**Matching a wanted substitution energy within lead-doped crystals**

We search 9 lead-doped crystals for a substitution energy of 0.866 eV, within 0.200 eV, calculating one candidate at a time with PBE in Quantum ESPRESSO. The candidates and their distances to the site's neighbours, as found in earlier calculations, are these:

\begin{tabular}{lrrr}
\hline
candidate & crystal structure & defect & mean distance to neighbours (Å) \\
\hline
BiSbS3 & – & Pb-doped, sheet, cell of 20 atoms & 2.96 \\
ZrHfCN & P4/mmm & Pb-doped, cell of 32 atoms & 2.48 \\
AlGaO3 & R-3 & Pb-doped, cell of 40 atoms & 2.27 \\
TiAs & P6\_3/mmc & Pb-doped, cell of 32 atoms & 2.83 \\
Sc3TiN4 & Pm-3m & Pb-doped, cell of 32 atoms & 2.49 \\
Sr2HfTiO6 & I4/m & Pb-doped, cell of 30 atoms & 2.88 \\
InAgSe2 & I-42d & Pb-doped, cell of 32 atoms & 2.82 \\
NaAu2 & cubic Laves & Pb-doped, cell of 24 atoms & 3.36 \\
Al2Pt & antifluorite & Pb-doped, cell of 24 atoms & 2.71 \\
\hline
\end{tabular}

Among lead-doped crystals, a larger distance to the site's neighbours has mostly gone with a lower substitution energy in earlier results, and the search uses this. For Pb-doped ZrHfCN, calculated first, the result is 6.941 eV. Since the value exceeds the target, Pb-doped NaAu2 follows, with a larger distance to the site's neighbours of 3.36 Å. It yields 1.052 eV. Its value matches the target of 0.866 eV within the tolerance, so this is the crystal the search looked for.